The question is which pressure brings the elastic constant C12 of NbAs (I4_1md) to 196.6 GPa, within 2.0 GPa. Each run uses PET-OMAD-S in UPET. Runs can be made at 0, 2.5, 5 and 10 GPa and at no other settings.

At 5 GPa, the result is 170.8 GPa. This is below the target. To find the direction, a second run follows at 0 GPa, giving 146.3 GPa. The last two runs, joined by a straight line, point to about 10.3 GPa. 10 GPa is the closest available and gives 196.0 GPa. That meets the target of 196.6 GPa within tolerance. The search stops here, after three runs.